**Finding the biaxial strain in the (0001) plane that gives TiTa8AlC6 (P-6m2) a chosen mean nearest-neighbour distance**

At which biaxial strain in the (0001) plane does the mean nearest-neighbour distance of TiTa8AlC6 (P-6m2) come to 2.2909 Å, within 0.0010 Å? We determine this with MACE-MPA-0 in MACE. Only the settings -1.2, 0, +1.2 and +2.4 % are open to calculation.

We start at 0 % and obtain 2.2833 Å.

The value so far is too low. Since stretching a crystal usually moves its atoms apart, the next run moves to +1.2 %, which gives 2.2910 Å.

This is close enough to the target of 2.2909 Å, which ends the search after two runs.

Between the runs, the value of exactly 2.2909 Å corresponds to about +1.18 %.